Calculations with MACE-MPA-0 in MACE 0.3.16 are used to identify which of 14 crystals of space group Cm has a volume per atom of 12.120 Å³, to within 0.500 Å³. They are done one candidate at a time. The following table gives the known mean atomic mass of every candidate.

| candidate | mean atomic mass (u) |
|---|---|
| CoNiPdRuSi8 | 45.8 |
| Si2Sn2SO7 | 36.5 |
| Mg3SeS2 | 36.0 |
| SiGeSN2 | 32.2 |
| Mg2ZnSi3N6 | 23.5 |
| Si10GePb | 46.7 |
| Zr2Hf4P5C | 88.6 |
| Al5InAs5P | 54.6 |
| CoNiSnS4 | 52.1 |
| Zr2Hf2SeS7 | 70.2 |
| Ta3NbN4O4 | 63.0 |
| Ga3B3AsN5 | 32.2 |
| Si5SnPbC5 | 43.9 |
| YSc2GaSiO8 | 31.1 |

In earlier results for crystals of space group Cm, the mean atomic mass and the volume per atom mostly rise together: a higher mean atomic mass goes with a larger volume per atom. This is used to select the next candidate.

We begin with CoNiPdRuSi8, which gives 14.403 Å³. Since the value lies above the target, Si2Sn2SO7 follows, with its lower mean atomic mass of 36.5 u. It yields 13.355 Å³. From the last two results, a linear estimate places the target near a mean atomic mass of 25.5 u. Mg2ZnSi3N6, with 23.5 u, is the nearest candidate left and gives 10.996 Å³. A linear estimate from the last two results suggests a mean atomic mass of about 29.7 u. The closest remaining candidate is YSc2GaSiO8, at 31.1 u, which yields 12.165 Å³. The result falls within the tolerance, and the search among the crystals stops here after four runs.